We have 8 crystals that contain lead and want the one with a band gap of 0.56 eV, allowing 0.10 eV. The band gap is calculated with SCAN in GPAW 26.7.0 for one candidate at a time. All calculations start from structures relaxed beforehand with PBEsol.

For every candidate, the mean atomic mass is known in advance. Here are the values:

| candidate | structure | mean atomic mass (u) |
|---|---|---|
| ZrTiPb2O6 | P4/mmm | 64.9 |
| PbC | R-3m | 109.6 |
| BaZr2PbO6 | Pmm2 | 62.3 |
| CdPbTeSe | R3m | 131.5 |
| Mg2Pb | antifluorite | 85.3 |
| HfTiPb2O6 | Amm2 | 73.7 |
| MgPb2SeS2 | P-3m1 | 97.0 |
| Li8PbO6 | R-3 | 23.9 |

Among crystals that contain lead, earlier results show the band gap mostly falling as the mean atomic mass rises: a higher mean atomic mass usually means a smaller band gap. This guides the search.

1. For BaZr2PbO6, our first candidate, the calculation gives 3.89 eV.
2. Too high. Next is CdPbTeSe, whose mean atomic mass is higher, at 131.5 u. Its result is 0.15 eV.
3. The result is below the target. We therefore pick a crystal with a lower mean atomic mass, PbC (109.6 u), and get 0.00 eV.
4. This goes against the rule of thumb: PbC takes us further from the target. Clearly the mean atomic mass is not the only factor, and the search goes on. We need a higher result, which points to a lower mean atomic mass. MgPb2SeS2, with 97.0 u, gives 0.50 eV.

This lies within the tolerance of the target, so we have found our crystal.